### Finding the share of Ta replaced by Nb that gives Ta3CN2 (Amm2) the wanted density

The task was to determine the share of Ta replaced by Nb that brings the density of Ta3CN2 (Amm2) to 10.343 g/cm³ within 0.300 g/cm³. I used PET-OMat-S in UPET for this. Runs are possible only at the following settings: 0, 16.7, 50, 83.3 and 100 %.

I began at 0 %, which gave 13.736 g/cm³. With the extreme setting of the first run giving too high a result, every remaining candidate lay on a single side of it. Of these, 50 % was tried next, and the calculation returned 10.536 g/cm³. With this result the target is met within the tolerance, after two runs.